Among 12 crystals of space group Pm, one with a Young's modulus of 139.0 GPa, within 6.0 GPa, is sought. The Young's modulus is calculated for one candidate after another with PET-OMat-S in UPET 0.3.1.

The candidates are listed below together with their formation energy, taken from earlier calculations.

```
candidate,formation energy (eV/atom)
Cu3Au3Sn2,-0.04
NiCu4AgBi2,0.13
CdHg5Se6,-0.26
GeSn3C2,0.70
AlGaIn8As8P2,-0.25
HfCoIr2Si4,-0.54
Ga3In3SbAs2P3,-0.23
Fe3NiSb3As5,-0.13
Zr2Hf4TiIrSi8,-0.73
FePd3B4,-0.05
VCoPt2Si4,-0.50
Co2NiPdGe4,-0.29
```

It is known from earlier results for crystals of space group Pm that the Young's modulus is mostly lower when the formation energy is higher. The search is directed accordingly.

The search starts with Ga3In3SbAs2P3, giving 79.7 GPa. Too low a value is obtained, so the search moves to a lower formation energy. For VCoPt2Si4, with -0.50 eV/atom, the result is 171.9 GPa. The last two results, joined by a straight line, suggest a formation energy of about -0.40 eV/atom. Among those left, Co2NiPdGe4 (-0.29 eV/atom) is closest, and it gives 142.8 GPa. This crystal matches the target of 139.0 GPa, and the search is stopped.